Search for the biaxial strain in the (001) plane that brings the density of VPt2Si3 (Pmc2_1) to 9.76 g/cm³, within 0.02 g/cm³. The values are calculated with r2SCAN in VASP. Runs can be made only at 0, +1, +2 and +3 %. Settings in between cannot be run.

First run: 0 %, giving 10.17 g/cm³. Because stretching a crystal usually lowers its density and the current value is too high, the next setting to try is +2 %. This yields 9.90 g/cm³. Draw a straight line through the last two results. It meets the target at roughly +3.0 %. Next run: +3 %, giving 9.76 g/cm³. The tolerance is met. The search stops here.